At what thickness of a film with (10-10) faces does the work function of NbSiC2 (P6_3mc) reach 3.529 eV, within 0.010 eV? Calculations with PBE in SIESTA answer this. LDA was used for the relaxation that preceded these calculations. The choice of setting is limited to 5.5, 8.2, 11 and 13.7 Å.

The first setting tried is 5.5 Å. It yields 3.601 eV.

The value from the first run is too high. That run used an extreme setting, so every remaining setting lies on one side. We try 8.2 Å next and get 3.525 eV.

This is within the tolerance. The search ends.